The aim was to find the biaxial strain in the (0001) plane at which the mean nearest-neighbour distance of Cd2PI (R3m) reached 2.5864 Å, within 0.0007 Å. This was answered with PBE+D3(BJ) calculations in GPAW 26.7.0. The set of settings was fixed in advance at -1.5, -1, -0.5 and 0 %, so runs could be made at these values only.

At 0 %, the first run gave 2.5995 Å. Because stretching a crystal usually moves its atoms apart and the value so far was too high, the setting -0.5 % was tried next. It gave 2.5951 Å. The last two runs, joined by a straight line, met the target near -1.49 %. The next run used -1.5 %, as near as was available, and gave 2.5862 Å. This was close enough to 2.5864 Å, and the search was closed after three runs.